Among 16 crystals of four elements, we look for a band gap of 2.087 eV. Anything within 0.100 eV will do. The band gap comes from mBJ calculations in VASP 6.6.1, done for one candidate after another. All structures had already been relaxed with PBE. The calculations here used those structures. We already know the mean atomic mass for every candidate. Here it is:

```
candidate            mean atomic mass (u)
SrTi2PbO6 (Pmm2)                     48.7
Cs2CdSnI6 (P4/m)                    125.8
SnPb2SeS2 (I4mm)                    112.7
Zn4CdTe4S (Imm2)                     91.6
CdHgTeSe (Pmm2)                     129.9
Si2GeSn3Se12 (P1)                    79.6
Ba2HfTiO6 (Fm-3m)                    59.7
LiTi2BiO6 (P4/mmm)                   40.8
Na2Sb2SeO3 (Imm2)                    52.1
TaPb2BiO6 (R-3)                      90.0
ScGa3In2N6 (Pm)                      47.3
Rb6AlGaO6 (Cm)                       50.4
AgHgAsS3 (Cc)                        79.9
Zn2WMoO8 (I-4)                       44.9
ZrHf2SnO8 (Cmmm)                     57.9
Ba3HfSn2O9 (P4/mmm)                  64.8
```

Here a rule from crystals of four elements helps. As the mean atomic mass goes up, the band gap mostly goes down in these crystals. We choose accordingly.

Our first calculation is for ZrHf2SnO8. It gives 4.290 eV.

Too high, so the next pick has a higher mean atomic mass. That is SnPb2SeS2, at 112.7 u, and it comes out at 1.026 eV.

A linear estimate from the last two results points to a mean atomic mass near 94.9 u. The closest remaining candidate is Zn4CdTe4S, with 91.6 u. Its result is 2.098 eV.

This is close enough. Zn4CdTe4S, with 2.098 eV, meets the target. We needed three runs.